Using GPAW with PBEsol, we locate the pressure at which CsF (rock salt) reaches a maximum zone-centre phonon frequency without LO shift of 176.1 cm⁻¹ to within 3.0 cm⁻¹. The available settings are limited to 0, 2, 4 and 6 GPa.

We start at 0 GPa and obtain 118.0 cm⁻¹.

Since the first run starts from the edge of the range and gives too low a value, the search can only move one way. The run with 2 GPa follows and gives 143.1 cm⁻¹.

The last two runs define a straight line that meets the target at about 4.6 GPa. We therefore calculate at 4 GPa, the nearest option, which gives 162.1 cm⁻¹.

A straight line through the last two runs reaches the target at about 5.5 GPa. The nearest available setting is 6 GPa, which gives 177.8 cm⁻¹.

This value is within the tolerance, which ends the search.